# Finding the thickness of a film with (100) faces that gives Ti5C2N3 (C2/m) the wanted mean nearest-neighbour distance

At which thickness of a film with (100) faces does the mean nearest-neighbour distance of Ti5C2N3 (C2/m) reach 2.07 Å, within 0.01 Å? To answer this, we ran PBE calculations in Quantum ESPRESSO. Keep in mind that results exist only at 4.4, 8.7, 13.1 and 17.5 Å.

We start at 13.1 Å, which gives 2.05 Å. The target is higher than that, but one point isn't enough to know which way to go. A run at 17.5 Å gives 2.07 Å. This lands within the tolerance around the target of 2.07 Å, so no further runs are needed.